We have 11 crystals of the CsCl type, and we want to find one with a density of 3.1 g/cm³, within 0.2 g/cm³. The density is calculated with SCAN in GPAW, one candidate at a time. For each candidate, the mean atomic mass is already available. The table below lists it.

| candidate | mean atomic mass (u) |
|---|---|
| LaMg | 82 |
| MgPd | 65 |
| TiRh | 75 |
| YAu | 143 |
| CaPd | 73 |
| MnRh | 79 |
| ZrHf | 135 |
| ScRu | 73 |
| FeRh | 79 |
| BePd | 58 |
| ScAl | 36 |

Earlier results for crystals of the CsCl type show that those with a higher mean atomic mass mostly have a higher density as well. We can use this to guide our choice among the candidates.

1. The first candidate is YAu. Its density comes out as 10.5 g/cm³.
2. The result is above the target. Moving to a lower mean atomic mass leads to BePd, whose mean atomic mass is 58 u. The calculation gives 8.7 g/cm³.
3. Since the value exceeds the target, the next candidate should have a lower mean atomic mass. The calculation for ScAl, whose mean atomic mass is 36 u, gives 3.1 g/cm³.

Because this result is within the tolerance, this crystal is the one we were looking for.